Which of these 12 crystals that contain lead has a bulk modulus of 116.33 GPa, within 4.00 GPa? We find out by calculating bulk modulus for one candidate after another with MACE-MPA-0 in MACE.

Here is the formation energy of each candidate, from earlier calculations:

```
candidate    structure  formation energy (eV/atom)
Pb6SeS5           C2/m                       -0.55
CaPbSe2           R-3m                       -1.28
Si4Ge4SnPb3         Cm                        0.22
ZrHfNbPb3O9       P3m1                       -2.48
Li6FePb2         P-62m                        0.02
PbAs2O6          P-31m                       -1.45
Ca3Li3CdPb        R-3m                       -0.14
Li4GaAu2Pb         R3m                       -0.46
PbTe         rock salt                       -0.43
Si3Pb            P-4m2                        0.29
NbInPb2O6         Amm2                       -1.90
HfTiPb2O6         Imm2                       -2.59
```

Looking at earlier results for crystals that contain lead, we see that a higher formation energy usually comes with a lower bulk modulus. That tells us where to look.

Starting with CaPbSe2, the result is 44.29 GPa. This is too low. A crystal with a lower formation energy is next. This is HfTiPb2O6, with a formation energy of -2.59 eV/atom. It gives 116.08 GPa. That's within the tolerance of the target, so we have found our crystal.